Finding the biaxial strain in the (0001) plane that gives YHSe (P-6m2) a target band gap

For YHSe (P-6m2), the biaxial strain in the (0001) plane is varied until the band gap comes to 2.316 eV within 0.010 eV. Runs use VASP with mBJ+SOC. Structure relaxation was done separately, with PBE. Only the settings 0, +0.5, +1 and +1.5 % are available for runs.

The search starts at 0 % with a result of 2.379 eV. The value from the first run, made at an end of the range, is too high. The settings left all lie on one side. The next run uses +0.5 % and yields 2.311 eV.

The tolerance is met, which completes the search after two runs. By interpolation, the setting for exactly 2.316 eV is about +0.463 %.